### Which biaxial strain in the (110) plane brings AgGaS2 (I-42d) to the target band gap?

Here we search for the biaxial strain in the (110) plane at which the band gap of AgGaS2 (I-42d) equals 1.065 eV to within 0.010 eV, using optB88-vdW in VASP 6.6.1. Before these calculations, all structures were relaxed with HSE06. The workflow supports runs at -3, -1.5, 0, +1.5 and +3 % and at no other settings.

The starting point is 0 %, with a result of 1.004 eV.

That is too low, and one run does not tell us which way to go, so we try a second run at -3 %. It gives 1.123 eV.

Drawing a straight line through the last two results puts the target at about -1.5 %. We run at -1.5 %, the closest setting available, and get 1.061 eV.

This is close enough to the target of 1.065 eV, and the search ends after three runs.